### Setting pressure so that CsSnI2Cl (P4/mmm) has the wanted mean nearest-neighbour distance

MACE-MPA-0 calculations in MACE are used to find the pressure at which CsSnI2Cl (P4/mmm) has a mean nearest-neighbour distance of 3.125 Å, to within 0.008 Å. Calculations can be done at 0, 1, 2 and 4 GPa only.

Initial setting 0 GPa gives 3.221 Å. The value so far is too high. Since pressure usually brings the atoms closer together, the next setting is 1 GPa, which gives 3.169 Å.

On a straight line through the last two runs, the target falls at about 1.8 GPa. The run at 2 GPa, closest to that, gives 3.126 Å. That is near enough to 3.125 Å, so the search ends after three runs.

All runs described above are listed below in the order in which they were made.

| pressure (GPa) | mean nearest-neighbour distance (Å) |
|---|---|
| 0 | 3.221 |
| 1 | 3.169 |
| 2 | 3.126 |